A target minimum direct gap among crystals that contain gallium

Which of 13 crystals that contain gallium has a minimum direct gap of 2.3 eV, within 0.1 eV? Calculations with rSCAN in GPAW 26.7.0 are run for one candidate at a time.

For each candidate, earlier calculations provide the volume per atom. They are summarised below.

| candidate | volume per atom (Å³) |
|---|---|
| GaAs (wurtzite) | 22.91 |
| Ga4As3P (P-43m) | 22.29 |
| GaIn2AsP2 (P3m1) | 24.76 |
| ScGaCu2O4 (P-3m1) | 11.83 |
| Ga2CS (P3m1) | 16.27 |
| AlGaAsP (Pmm2) | 21.67 |
| GaCuTe2 (I-42d) | 27.25 |
| GaN (wurtzite) | 11.69 |
| LaGaO3 (cubic perovskite) | 11.84 |
| GaBPN (P3m1) | 11.90 |
| AgGaS2 (I-42d) | 21.64 |
| GaCuS2 (I-42d) | 18.73 |
| GaP (wurtzite) | 20.54 |

In crystals that contain gallium, the minimum direct gap and the volume per atom have mostly varied in opposite directions in earlier results. The search relies on this tendency when choosing candidates.

1. The search starts with Ga2CS, which gives 1.6 eV.
2. The result is below the target. Moving to a smaller volume per atom leads to GaBPN, whose volume per atom is 11.90 Å³. The calculation gives 0.7 eV.
3. Contrary to the expected trend, GaBPN takes the value further from the target. This shows that the volume per atom is not the only factor. The search continues. Since the result is too low, a candidate with a smaller volume per atom is chosen. ScGaCu2O4 has a volume per atom of 11.83 Å³ and gives 2.0 eV.
4. Since the result is too low, a candidate with a smaller volume per atom is chosen. GaN has a volume per atom of 11.69 Å³ and gives 2.3 eV.

This crystal meets the target of 2.3 eV within the tolerance. Four runs were needed in total.